The question here is at which strain along [11-20] under uniaxial stress the volume per atom of AlMo4C3 (P6_3/mmc) reaches 12.179 Å³, within 0.020 Å³. We answer it with r2SCAN calculations in VASP 6.6.1. The available settings are -3, -1.5, 0, +1.5 and +3 %, and no others can be run.

Starting at −3 %, we get 11.829 Å³.

So far the result is too low. The physics helps here: stretching a crystal usually gives it more volume. Following that, we go to −1.5 %, which gives 12.030 Å³.

Drawing a straight line through the last two results puts the target near −0.4 %. We run the closest setting, 0 %, and get 12.114 Å³.

From a straight line through the last two points, the target should be at roughly +1.2 %. At +1.5 %, the nearest setting, we get 12.189 Å³.

The target of 12.179 Å³ is met within the tolerance, and the search ends here.